Candidates from crystals that contain phosphorus with a prescribed density

We sought, among 12 crystals that contain phosphorus, a crystal with a density of 5.2 g/cm³, within 0.1 g/cm³. The density was calculated for one candidate at a time with PBEsol in SIESTA.

The table below lists the candidates together with their mean atomic mass, which is known in advance.

```
candidate	mean atomic mass (u)
Na3PS4 (P-42_1c)	28.52
AgAsPI (Pmm2)	85.17
PO2 (fluorite)	20.99
HfNbP2 (P6_3mc)	83.34
Ga2InSb2P (P3m1)	88.13
Ga2AsP (Pmn2_1)	61.34
K4HgP2 (R-3m)	59.85
AlGaInP3 (Pmm2)	50.74
In4SbP2N (P-4m2)	82.12
CrP (Pnma)	41.48
ZnSnAsP (I2_12_12_1)	72.50
Li3PS4 (Pmn2_1)	22.50
```

Previous results for crystals that contain phosphorus show a general tendency for the density to be higher when the mean atomic mass is higher, and candidates were chosen with this in mind. The calculation for K4HgP2, the first candidate, gives 2.9 g/cm³. Being below the target, this result points to a higher mean atomic mass. Ga2InSb2P, with 88.13 u, was therefore calculated next and gives 5.2 g/cm³. The search thus ends with this crystal, whose value agrees with the target of 5.2 g/cm³ within the tolerance.